Target: a volume per atom of 22.773 Å³ for Ga3AlAs4 (P3m1), within 0.030 Å³. The setting to vary is the strain along [0001] under uniaxial stress. All runs use r2SCAN in VASP 6.6.1. The search is limited to 0, +1.2, +2.4 and +3.6 %. Runs cannot be made at any other setting.

First run: at +1.2 %, the value is 22.973 Å³. The value so far is too high. It is known that stretching a crystal usually gives it more volume. The next setting is therefore 0 %. It gives 22.784 Å³. The result meets the target of 22.773 Å³ within the tolerance. The search stops after two runs.